Determination of the pressure required for a target density in PbSb2O6 (P-31m)

For PbSb2O6 (P-31m), the pressure required to bring the density to 7.16 g/cm³, within 0.02 g/cm³, was established by a series of r2SCAN calculations with VASP 6.6.1. Only the settings 0, 1.5, 3, 4.5 and 6 GPa could be sampled in the calculations.

A value of 6.86 g/cm³ resulted from the initial run at 0 GPa. The value obtained so far was too low. Since pressure raises the density, the search moved to 1.5 GPa, which gave 6.96 g/cm³.

The target is reached at about 4.5 GPa according to a straight line through the last two results. At 4.5 GPa, the closest available setting, 7.16 g/cm³ was found. This result agrees with the target within the tolerance, so that no further runs were required.